To find which of 11 crystals that contain copper reached a band gap of 2.0 eV, within 0.1 eV, candidates were calculated singly with HLE17 in VASP. The calculations started from structures that had already been relaxed with HSE06.

For each candidate, the mean atomic mass was known beforehand:

```
candidate   structure  mean atomic mass (u)
CdCu2GeS4       I-42m                 55.05
CuScO2           R-3m                 35.12
InCuO2           R-3m                 52.59
AlGaCu2Se4        I-4                 67.46
Cu2ZnSnS4         I-4                 54.93
CdCu2SnS4         I-4                 60.81
CdCu2GeS4        Aem2                 55.05
YCuO2            R-3m                 46.11
CdCu2SiS4      Pmn2_1                 49.48
InCuSi2O6          R3                 33.05
ZnCu2SiS4      Pmn2_1                 43.60
```

Earlier results for crystals that contain copper showed that those with a higher mean atomic mass mostly had a smaller band gap, and this guided the choice.

1. The first candidate was InCuO2, with a band gap of 0.9 eV.
2. Too low, and the search moved to a lower mean atomic mass, choosing ZnCu2SiS4 (43.60 u), which gave 2.2 eV.
3. Fitting a straight line to the two latest results gave a mean atomic mass of about 44.98 u. The nearest remaining candidate, YCuO2 with 46.11 u, yielded 3.3 eV.
4. YCuO2 went against the rule of thumb and moved the result away from the target. Other factors besides the mean atomic mass were at work, and the search continued. Since the value was above the target, CdCu2SiS4 was tried next, with a higher mean atomic mass of 49.48 u. The result was 2.0 eV.

The match was close enough to 2.0 eV, and the search among the crystals ended with this one.